### A target effective electron mass among crystals that contain gallium

This section searches 9 crystals that contain gallium for an effective electron mass of 0.182 mₑ within 0.010 mₑ. Each candidate is calculated in turn with PBEsol in the unnamed plane-wave code. For each candidate, the band gap is already known from earlier calculations:

```
candidate,structure,band gap (eV)
GaAgSiSe4,I-4,1.6
GaInN2,P-3m1,0.4
GaAuSiSe4,I-4,1.1
YGaN2,R-3m,1.4
Al4GaB7N12,P3m1,2.7
CaAlGaSe4,I-4,2.3
GaCuSiSe4,I-4,1.4
Al3GaSb3P,R3m,0.4
GaCd2AgSe3S,Cm,0.5
```

Among crystals that contain gallium, a larger band gap mostly goes with a larger effective electron mass, according to earlier results. The search uses this to pick the next candidate.

We begin with CaAlGaSe4, which gives 0.277 mₑ.

This is too high, so we turn to a crystal with a smaller band gap: GaAgSiSe4, with 1.6 eV, which gives 0.183 mₑ.

The result matches the target within the tolerance, which identifies this crystal as the one sought.